Search log for AlB3N4 (P-6m2): which pressure gives a minimum direct gap of 2.34 eV, with a tolerance of 0.01 eV? Each point is a PBE+D3(BJ) calculation in Quantum ESPRESSO. Of all possible settings, only 0, 0.5, 1 and 1.5 GPa can be used in a run.

A first run is made at 0 GPa and gives 2.50 eV. With the starting run at the edge of the range and its value too high, all remaining candidates lie on one side. Result for 0.5 GPa: 2.41 eV. Fitting a straight line to the last pair of runs points to about 0.89 GPa. At 1 GPa, the nearest setting on offer, the result is 2.34 eV. That is within tolerance, so the search stops here.